For AlNi3 (Fm-3m), the pressure is varied until the maximum zone-centre phonon frequency without LO shift reaches 381 cm⁻¹ within 1 cm⁻¹. All runs use EAM in LAMMPS. Runs are available only at the following settings: 0, 3, 6 and 12 GPa.

The initial run is made at 0 GPa and gives 353 cm⁻¹. Only settings on one side of the first run remain, since that run sat at the end of the range and fell below the target. Running 3 GPa gives 361 cm⁻¹.

The linear estimate from the last two runs is about 10.5 GPa. The run at 12 GPa, the closest available setting, gives 382 cm⁻¹. This is within the tolerance of the target, and the search ends after three runs.